At what biaxial strain in the (0001) plane does the density of VInB2O6 (R-3) equal 4.687 g/cm³ to within 0.009 g/cm³? This is determined by SevenNet-0 calculations in SevenNet. The set of permitted settings is restricted to -2.4, -1.2, 0, +1.2 and +2.4 %.

The search begins at +1.2 %, where the value obtained is 4.593 g/cm³.

The setting -1.2 % is chosen next, since the value so far is too low and stretching a crystal usually lowers its density. The calculation at -1.2 % gives 4.684 g/cm³. The tolerance is met, and no further runs are needed. The search took two runs.